Calculations with PBEsol in VASP are used to find the pressure at which the entropy at 298 K of Na (bcc) comes to 41.1 J/(K·mol of atoms), within 0.3 J/(K·mol of atoms). The available runs cover 2, 4, 6 and 8 GPa and nothing in between.

We start at 2 GPa and obtain 43.7 J/(K·mol of atoms). An extreme setting was tried first, and the result was too high. The settings on the far side of it do not exist, so the search turns to 4 GPa. This run gives 41.1 J/(K·mol of atoms). The value meets the target of 41.1 J/(K·mol of atoms) within the tolerance. The search is complete after two runs.